# Screening of crystals of three elements by formation energy

This section looks for a formation energy of −0.3413 eV/atom, to within 0.0700 eV/atom, among 8 crystals of three elements. The formation energy of each candidate is computed separately with PBEsol in Quantum ESPRESSO 7.5.

Values of the mean nearest-neighbour distance for all candidates were available from earlier calculations and are collected below.

| candidate | structure | mean nearest-neighbour distance (Å) |
|---|---|---|
| Ti2N2O | I4/mmm | 1.879 |
| TiCrN2 | P-6m2 | 1.942 |
| ReW3O12 | P4/mmm | 1.886 |
| TaGaNi2 | Heusler | 2.556 |
| Ga3InN4 | P3m1 | 1.963 |
| ZnIn2Se4 | Aem2 | 2.516 |
| Sc4S3N | Pm-3m | 2.498 |
| Ga3NiRu2 | P-3m1 | 2.527 |

Among crystals of three elements, a larger mean nearest-neighbour distance has mostly gone with a higher formation energy in earlier results, and the search uses this as a guide.

1. Starting with ZnIn2Se4, the result is −0.5506 eV/atom.
2. This is too low, so a crystal with a larger mean nearest-neighbour distance is next: TaGaNi2, with a mean nearest-neighbour distance of 2.556 Å. It gives −0.3806 eV/atom.

With a result inside the tolerance, this is the crystal sought, found after two runs.